**Finding the strain along [001] under uniaxial stress that brings TiSi3O8 (P-4m2) to a chosen minimum direct gap**

This search asks which strain along [001] under uniaxial stress gives TiSi3O8 (P-4m2) a minimum direct gap of 4.83 eV, to within 0.01 eV. Each step is an r2SCAN calculation in the unnamed code. We can compute the crystal only at -1, 0, +1 and +2 %.

We start at +1 % and obtain 4.76 eV. We are below the target but cannot yet tell which way to move, so the next run uses 0 % and returns 4.79 eV. A linear estimate places the target around -1.3 %. We take the nearest setting, -1 %, and obtain 4.82 eV. The value falls inside the tolerance around the target, which ends the search after three runs.